I searched for the pressure at which the volume per atom of Ir (fcc) comes to 13.89 Å³, with a tolerance of 0.02 Å³, running r2SCAN in VASP 6.6.1. I can only run the calculations at 0, 4, 8 and 12 GPa, so the answer has to come from one of those settings.

First I tried 0 GPa. That gives 14.29 Å³.

So far the value is too high. We know that pressure lowers the volume per atom, so the next setting I tried was 4 GPa. It gave 14.15 Å³.

A straight line through the last two runs reaches the target at about 11.4 GPa. The nearest setting I can use is 12 GPa, which gives 13.88 Å³.

That meets the target within the tolerance, after three runs.